The aim here is to find the thickness of a film with (110) faces at which the electron affinity of InSb (zinc blende) reaches 3.696 eV within 0.030 eV, using PW91 calculations in GPAW 26.7.0. Each structure entered these calculations after a prior relaxation with PBE. Runs are available at 4.7, 9.4, 14.1 and 18.8 Å and at no other settings, which means the setting in question can only be one of these.

At 14.1 Å, the first value obtained is 3.966 eV.

This is too high, and since one run alone does not show which way to go, a second run is made at 4.7 Å, giving 3.585 eV.

The target now lies between the results at 4.7 Å and 14.1 Å, so the next run is made at 9.4 Å, between the two, and gives 3.698 eV.

This satisfies the tolerance, and the search is complete.